The workflow varies the biaxial strain in the (001) plane for Ga2InB2P5 (I-4m2). It stops when the calculated volume per atom is within 0.020 Å³ of 17.026 Å³. All runs use PET-OMAD-S in UPET 0.3.1. Runs are possible only at the following settings: -1, -0.5, 0, +0.5 and +1 %.

Run one uses 0 %. It yields 17.152 Å³.

The current value is too high. It is known that stretching a crystal usually gives it more volume. The search therefore moves to -1 %, which gives 16.934 Å³.

A straight line through the last two runs reaches the target at about -0.58 %. The nearest available setting is -0.5 %. The run at -0.5 % gives 17.040 Å³.

This value lies within the tolerance. The search is complete after three runs.